## Picking a crystal from crystals that contain tin by its effective electron mass

I looked for a crystal among 14 crystals that contain tin with an effective electron mass of 0.278 mₑ, give or take 0.020 mₑ. Each candidate was calculated in turn with rVV10 in the unnamed plane-wave code. From earlier calculations I have the band gap for every candidate:

```
candidate,band gap (eV)
PtSnS4 (P-3m1),0.50
SnPbBr4 (P4/nmm),1.07
SnPbSeS (Pmn2_1),0.38
FeSn2C6N6 (P-3),3.22
Sn4TeSeS2 (Pm),0.52
GeSnBi4Te8 (P-1),0.41
Sn4SeS7 (P3m1),0.88
SrSnO2 (Cmc2_1),0.98
SiGeSn2O8 (Immm),0.93
Ge5Sn2PbTe2Se6 (Cm),0.67
Sn2SeS (Amm2),0.45
ZnGeSn2O4 (Pm),0.70
GeSnBi4S8 (C2/m),0.55
SnPS3 (Pc),1.79
```

For crystals that contain tin, earlier results point to a pattern: a larger band gap usually comes with a larger effective electron mass. That is what I went by here.

I started with Sn2SeS, which gives 0.215 mₑ.

Too low. I moved to GeSnBi4S8, whose band gap is larger at 0.55 eV, and got 0.218 mₑ.

Below the target, so I went to a larger band gap. Ge5Sn2PbTe2Se6 (0.67 eV) gives 0.280 mₑ.

This crystal fits the target within the tolerance, and I stopped the search after three runs.